**Search for the share of Ni replaced by Pd that yields a specified formation energy in Ni4Ir4Si5Ge3 (Pm)**

The share of Ni replaced by Pd at which the formation energy of Ni4Ir4Si5Ge3 (Pm) reaches -0.4767 eV/atom, within 0.0040 eV/atom, is determined from calculations with PET-OMat-S in UPET. Runs can be carried out at 0, 25, 50, 75 and 100 % and at no other settings.

The first calculation, at 25 %, gives -0.4899 eV/atom. This value is too low. Since a single run does not show in which direction the setting must be changed, a second calculation is performed at 0 %, which gives -0.4786 eV/atom. This result meets the target within the tolerance. The search was accordingly concluded, two runs having been made in all.